Goal: the share of Nb replaced by Ta where Hf4Nb3C7 (C2/m)'s density comes to 13.493 g/cm³, within 0.100 g/cm³. Calculations are done with r2SCAN in VASP. We can run the calculation at 0, 33.3, 66.7 and 100 % only.

First run: 33.3 %. Result: 11.658 g/cm³. This is too low. One run does not show which way to go. So a second run is made at 0 %. It gives 10.760 g/cm³.

This moved away from the target. So we go to the other side, to 100 %. The result is 13.470 g/cm³. That is close enough. The search took three runs.